The question in this part is which of 10 crystals that contain magnesium has an effective electron mass of 0.20 mₑ, within 0.03 mₑ, where the effective electron mass is calculated for one candidate at a time with RPBE in GPAW. The geometries were not relaxed as part of these calculations, but had been relaxed beforehand with PBEsol. The table below gives the minimum direct gap for each candidate, taken from earlier calculations.

| candidate | minimum direct gap (eV) |
|---|---|
| Mg2ZnCdO4 (P3m1) | 1.12 |
| MgCd4O5 (I-4) | 0.41 |
| Mg2Pb4TeSe4S (Amm2) | 0.78 |
| MgTa2O6 (P-42_1m) | 3.44 |
| MgZnSe2 (R3m) | 1.85 |
| MgPb2SeS2 (P-3m1) | 0.98 |
| Mg4Hf2SiGeN8 (P1) | 3.01 |
| Mg4SiGeSn2N8 (P1) | 1.93 |
| MgS (rock salt) | 3.92 |
| MgTa2O6 (Cmmm) | 2.63 |

Since earlier results for crystals that contain magnesium show that a larger minimum direct gap generally comes with a larger effective electron mass, this was used as a guide in the search.

1. The first candidate is MgTa2O6 (Cmmm), whose effective electron mass comes out as 0.96 mₑ.
2. The result is too high, which points to a smaller minimum direct gap. The next candidate is therefore MgCd4O5, with a minimum direct gap of 0.41 eV, and it gives 0.11 mₑ.
3. A straight line through the last two results puts the target at a minimum direct gap of about 0.65 eV. Of the remaining candidates, Mg2Pb4TeSe4S comes closest with 0.78 eV, and it gives 0.22 mₑ.

Mg2Pb4TeSe4S meets the target with 0.22 mₑ, so the search ends after three runs.